Selecting one of the crystals that contain silicon by its volume per atom

Which of 8 crystals that contain silicon reaches a volume per atom of 22.1 Å³, within 0.4 Å³? To answer this, I computed the volume per atom of one candidate at a time with PET-OMAD-S in UPET. For all candidates the mean atomic mass is available beforehand. I list it in the following table.

\begin{tabular}{lr}
\hline
candidate & mean atomic mass (u) \\
\hline
SiPb (CsCl type) & 118 \\
Zn2SiSnBi4 (I-4) & 139 \\
SiGe2P4 (P2\_1/m) & 42 \\
In4SiPbP4 (Amm2) & 82 \\
GaSi (CsCl type) & 49 \\
NiSi (Pmmn) & 43 \\
HfNiSi (Pnma) & 88 \\
Si5Ge2Sn (Cm) & 51 \\
\hline
\end{tabular}

Earlier results for crystals that contain silicon show that those with a higher mean atomic mass mostly have a larger volume per atom. I used this trend to guide the choice of candidates.

1. The first candidate was NiSi, for which I obtained a volume per atom of 11.3 Å³.
2. This is too low, so I turned to a crystal with a higher mean atomic mass: SiPb, whose mean atomic mass is 118 u. It gave 23.0 Å³.
3. Since the result is above the target, the next candidate was In4SiPbP4, with a lower mean atomic mass of 82 u. This gave 23.2 Å³.
4. The calculation for In4SiPbP4 departs from the rule of thumb, moving away from the target. Other factors besides the mean atomic mass evidently play a role. I proceeded with the search. With the result too high, I selected Si5Ge2Sn, which has a lower mean atomic mass of 51 u. It yielded 22.2 Å³.

This crystal is therefore the one I was looking for.